Searching crystals that contain nickel for a target density

The runs below search 12 crystals that contain nickel for one with a density of 8.451 g/cm³, within 0.100 g/cm³. Candidates are taken in turn, and each is calculated with RPBE in VASP 6.6.1. Each candidate's mean atomic mass was already known, and these values are collected below.

```
candidate    structure  mean atomic mass (u)
ScNi5           P6/mmm                    56
Fe2Co3Ni3        P-4m2                    58
FeNi2Pt           P3m1                    92
CoNiSi4         P4/mmm                    38
Ni2SiGe         Pmn2_1                    55
Ni2Pt2RuSi4       P3m1                    80
Ni4PtSi3            R3                    64
TiNi4Si3            R3                    46
Ni3SnPbS2         R-3m                    81
NiSi            P4/mmm                    43
AlNiCu2          F-43m                    53
NiSi         CsCl type                    43
```

Since earlier results for crystals that contain nickel show that those with a higher mean atomic mass mostly also have a higher density, the mean atomic mass served as a guide in choosing the next candidate.

The search begins with Ni2Pt2RuSi4, and the calculation gives 8.729 g/cm³.

To bring the value down, the search turns to Ni4PtSi3, which has a lower mean atomic mass of 64 u. Its result is 8.617 g/cm³.

A straight line through the last two results puts the target at a mean atomic mass of about 40 u. Of the candidates left, CoNiSi4 comes closest, with 38 u, and gives 4.826 g/cm³.

Drawing a straight line through the two most recent results places the target near a mean atomic mass of 63 u. The nearest remaining candidate is Fe2Co3Ni3 (58 u), which yields 8.460 g/cm³.

This crystal is the one that was looked for, and the search stopped here.